**Selection of a crystal with a required density from crystals of space group I4/mmm that contain tin**

The question addressed here is which of 12 crystals of space group I4/mmm that contain tin reaches a density of 7.995 g/cm³, with a tolerance of 0.300 g/cm³. It is answered by calculating the density with PET-MAD-S 1.6 in UPET, candidate by candidate. The mean atomic mass of each candidate is already known and is listed below.

\begin{tabular}{lr}
\hline
candidate & mean atomic mass (u) \\
\hline
CuAuSn & 126.4 \\
Ca2HgSn & 99.9 \\
AgSn2 & 115.1 \\
Sn3Te2Se & 115.1 \\
Sn3Te2S & 107.2 \\
Ge2SnTe3 & 107.8 \\
Zn2SnS3 & 57.6 \\
InCuSn & 99.0 \\
Rh2IrSn & 129.2 \\
ZnSn2H6 & 34.3 \\
Ba2SnO4 & 65.3 \\
Sn3TeSe2 & 106.9 \\
\hline
\end{tabular}

Previous results for crystals of space group I4/mmm that contain tin suggest that the density is mostly higher when the mean atomic mass is higher, and the candidates are chosen accordingly. For the first candidate, Sn3Te2S, the calculation yields 5.922 g/cm³. With the value too low, Rh2IrSn is chosen next for its higher mean atomic mass of 129.2 u. The calculation returns 14.189 g/cm³. Too high, so Ge2SnTe3 is tried next, with a lower mean atomic mass of 107.8 u. Its result is 6.234 g/cm³. This lies below the target. With its higher mean atomic mass of 126.4 u, CuAuSn is calculated next and gives 11.548 g/cm³. That is too high, so the next candidate has a lower mean atomic mass: AgSn2, at 115.1 u. It gives 8.181 g/cm³. This lies within the tolerance around the target of 7.995 g/cm³, so this crystal is the one sought. The search required five runs.